The question here concerns CuAgO4 (Imma): what strain along [010] under uniaxial stress brings its density to 4.788 g/cm³, give or take 0.006 g/cm³? Calculations with PBE, carried out in VASP 6.6.1, provide the answer. In answering it, we can draw only on calculations at -2, -1, 0, +1 and +2 %, the settings at which runs are possible.

The first run, at 0 %, gives 4.845 g/cm³.

The result up to this point is too high. It is known that stretching a crystal usually lowers its density, so the setting has to be shifted accordingly, and with +2 % the calculation gives 4.790 g/cm³.

This meets the target of 4.788 g/cm³ within the tolerance, and so the search is finished.